# Search over pressure for a chosen effective hole mass of H2C4SN (P2_1/c)

HSE06+D3 calculations in VASP are used to find the pressure at which H2C4SN (P2_1/c) has an effective hole mass of 1.93 mₑ, to within 0.06 mₑ. Calculations can be done at 0, 1.5, 3, 4.5 and 6 GPa only.

At 4.5 GPa the calculation gives 1.73 mₑ.
Too low. One run does not show which way to go, so a second run is made at 3 GPa: 1.89 mₑ.
This is within the tolerance, so the search ends.